Using PBE+D3(BJ) in the unnamed plane-wave code, I searched for the uniaxial strain along z at which the energy above the undeformed crystal of WSe2 (P6_3/mmc) equals 2.0 meV/atom, within a tolerance of 0.2 meV/atom. As it stands, we can compute results at +0.6, +1.8, +2.4 and +3 % and at no other settings.

The starting point was +3 %, where the result was 3.1 meV/atom. It is known that the energy rises as the crystal is deformed further. As the value was too high, the next run used +1.8 %, and the result was 1.2 meV/atom.

The results at +1.8 % and +3 % bracket the target. The next run, at +2.4 % between them, gave 2.1 meV/atom. As this is within the tolerance, no further runs were needed. The search took three runs in total.